For Li2Zn3Te4 (P-43m), the biaxial strain in the (111) plane giving an in-plane stress of 0.6 GPa within 0.1 GPa is searched for, using PET-MAD-S 1.6 as implemented in UPET. The settings considered here are restricted to -1.6, -0.8, +0.8 and +1.6 %.

The first run, at -0.8 %, yields -0.5 GPa.

It is known that more stretching needs more tensile stress. With the current value too low, the calculation was therefore repeated at +0.8 %, which yielded 0.6 GPa.

This lies within the tolerance, and the search was concluded after two runs.